Problem: at which biaxial strain in the (0001) plane does the effective hole mass of MoSe2 (P6_3/mmc) reach 0.891 mₑ, to within 0.007 mₑ? This is answered by calculations with PBE+D3(BJ) in GPAW. Only 0, +0.5, +1 and +1.5 % may be used as settings for the runs.

Starting at +1 %, the calculation gives 0.842 mₑ.

The result is too low. To find the direction a second run is needed: at +1.5 % it gives 0.814 mₑ.

A straight line through the two latest results meets the target near +0.12 %, so the next run is at 0 %: 0.907 mₑ.

The results at 0 % and +1 % bracket the target. At +0.5 %, between them, we obtain 0.871 mₑ.

Neither 0 % nor +0.5 % gives a result within the tolerance, although the target of 0.891 mₑ lies between them and no setting exists in between. The closest result is that of 0 %, namely 0.907 mₑ. A straight line through the two results meets the target at about +0.22 %.